Our question: among 11 crystals that contain gallium, which one has an electronic permittivity of 6.36, to within 0.20? Each candidate is calculated separately with r2SCAN in the unnamed code. The following table collects the band gap of each candidate from earlier calculations.

```
candidate	structure	band gap (eV)
AgGaS2	I-42d	1.568
Ga4CN2O	I-42m	1.985
AgGaS2	P3m1	1.228
Al2Ga2SiO8	C2/m	4.438
Be2GaCuS4	I-42m	2.482
ScGaO3	R3c	4.667
AlGaBN3	P3m1	3.398
AlGa2P3	I-4m2	1.905
Y2Sc3GaN6	R3	1.532
Al3GaO6	R-3	5.734
MgZnGaAgS4	I-4	2.414
```

For crystals that contain gallium, earlier results suggest that a larger band gap usually goes with a lower electronic permittivity. This helps us decide which candidate to try.

Starting with ScGaO3, we get an electronic permittivity of 4.27.

We are below the target, so we go to AlGaBN3, whose band gap of 3.398 eV is smaller. This gives 4.84.

Too low. The next candidate should have a smaller band gap, so we take Ga4CN2O, at 1.985 eV, and get 5.78.

Since the value falls short, we look for a smaller band gap. Y2Sc3GaN6 has 1.532 eV, and its result is 6.34.

This lies within the tolerance, so the search ends with this crystal.